# Finding the shear strain between [1-100] and [0001] that gives SiC (R3m) a target band gap

We want the band gap of SiC (R3m) to come to 2.06 eV, give or take 0.01 eV, and we look for the shear strain between [1-100] and [0001] that does this. Each run is a GFN1-xTB calculation in tblite 0.8.0. The structures used here had already been relaxed with another method, PBE. Only 0, +1.5, +3 and +4.5 % can be chosen as settings for a run.

At 0 %, the starting point, the result is 2.11 eV.

With the first run at one end of the range giving too high a value, the search can only continue toward the other end. The next step is +1.5 %, which yields 2.06 eV. This is close enough to 2.06 eV, so the search is complete after two runs.